### Picking one of the films that contain silicon by its work function

Our task is to find a crystal. It should have a work function of 3.93 eV, within 0.04 eV. The candidates are 11 films that contain silicon, and we calculate them one by one with PBE in CP2K. Before we start, let us look at what is known. Earlier calculations provide the mean nearest-neighbour distance of each candidate. The table lists them.

| candidate | crystal structure | film | mean nearest-neighbour distance (Å) |
|---|---|---|---|
| TiSi(100) | Cmmm | 7.2 Å | 2.6273 |
| NiSi(001) | Pnma | 11.0 Å | 2.2825 |
| Ti3AlSi2(100) | – | 10 Å, Al at the surface | 2.4790 |
| HfTiSi3Ge(100) | – | 9 Å, Ge at the surface | 2.5778 |
| TiNbSi2(100) | Immm | 7.2 Å | 2.5717 |
| CoNi2PtSi4(100) | P2_1/m | 7.7 Å | 2.3023 |
| TiSi2(001) | Fddd | 8.5 Å | 2.5074 |
| TaWSi4(010) | Cmmm | 8.0 Å | 2.5492 |
| NiPdSi2(010) | P2_1/m | 6.8 Å | 2.2935 |
| Hf2Si3Ge(100) | C2 | 8.8 Å | 2.6100 |
| CoNiSi2(100) | P2_1 | 4.4 Å | 2.2924 |

Here is a useful pattern from earlier results. Among films that contain silicon, the work function is mostly smaller when the mean nearest-neighbour distance is larger. This guides the search. The search starts at CoNi2PtSi4(100). There the work function is 5.15 eV. This result is too high. So we pick a crystal with a larger mean nearest-neighbour distance. We choose Hf2Si3Ge(100), whose mean nearest-neighbour distance is 2.6100 Å. It gives 4.20 eV. The result is above what we want. We turn to TiSi(100), which has a larger mean nearest-neighbour distance of 2.6273 Å. Its calculation gives 3.96 eV. This crystal is the one we wanted. The search ends after three runs.